Finding a target density for ZrHfPb2O6 (R3m) by varying the strain along [0001] under uniaxial stress

At which strain along [0001] under uniaxial stress does the density of ZrHfPb2O6 (R3m) reach 9.23 g/cm³, within 0.01 g/cm³? We answer this with calculations using LDA in SIESTA. Runs are available at -0.8, 0, +0.8 and +1.6 % and at no other settings.

Our starting point is 0 %, which gives 9.26 g/cm³. It helps to recall that stretching a crystal usually lowers its density. With the value too high, this points us toward +1.6 %, which gives 9.19 g/cm³.

Drawing a straight line through the last two results, we expect the target near +0.69 %. We run at +0.8 %, the closest setting we can use, and get 9.22 g/cm³. We are now close enough to the target of 9.23 g/cm³, and the search is complete after three runs.